Strain along [0001] under uniaxial stress required for a target minimum direct gap in SiO2 (P3_121)

Calculations with PBE+D3 in Quantum ESPRESSO determine the strain along [0001] under uniaxial stress at which SiO2 (P3_121) has a minimum direct gap of 6.02 eV, to within 0.01 eV. Geometry relaxation was done separately, with PBEsol. Runs are available only at 0, +1.2, +2.4 and +3.6 %.

At 0 % the result is 6.13 eV.

Run one sat at the edge of the available settings and came out too high. With one side left to search, +1.2 % is next. Result: 6.10 eV.

By a linear estimate the target lies at about +4.4 %. The next run is at the nearest available setting, +3.6 %: 6.02 eV.

The result lies within tolerance. Total: three runs.